For a set of 11 crystals that contain gold, a candidate with a density of states near the Fermi level of 1.0 states/eV per atom, within 0.1 states/eV per atom, was sought. The calculations were performed with VASP and revTPSS, one candidate at a time. Prior to these calculations, all structures were relaxed at the PBEsol level.

The candidates are listed below together with their known mean atomic mass.

```json
[
  {"candidate": "InAu2Pd", "structure": "Pmmm", "mean atomic mass (u)": 154},
  {"candidate": "AlNi6Au", "structure": "P4/mmm", "mean atomic mass (u)": 72},
  {"candidate": "AuPd5Sn2", "structure": "Amm2", "mean atomic mass (u)": 121},
  {"candidate": "In2Au3Sb5", "structure": "R3m", "mean atomic mass (u)": 143},
  {"candidate": "FeCoAuPd", "structure": "Pmmm", "mean atomic mass (u)": 105},
  {"candidate": "AgAu4Sb", "structure": "P-6m2", "mean atomic mass (u)": 170},
  {"candidate": "Cu3AuSn4", "structure": "C2/m", "mean atomic mass (u)": 108},
  {"candidate": "AuPd3Sn4", "structure": "C2/m", "mean atomic mass (u)": 124},
  {"candidate": "Ag3AuSn4", "structure": "C2/m", "mean atomic mass (u)": 124},
  {"candidate": "ZnAu", "structure": "CsCl type", "mean atomic mass (u)": 131},
  {"candidate": "Co5AuSn2", "structure": "Amm2", "mean atomic mass (u)": 91}
]
```

The choice of the next candidate was based on earlier results for crystals that contain gold, according to which a higher mean atomic mass is mostly accompanied by a lower density of states near the Fermi level.

For In2Au3Sb5, the first candidate, the density of states near the Fermi level was calculated as 0.6 states/eV per atom.

As the value was too low, FeCoAuPd was taken next because of its lower mean atomic mass of 105 u. A value of 0.8 states/eV per atom was obtained.

The value being below the target, the next candidate was Co5AuSn2, which has a lower mean atomic mass (91 u). It gave 1.0 states/eV per atom.

Since this result lies within the tolerance, the search was concluded with this crystal.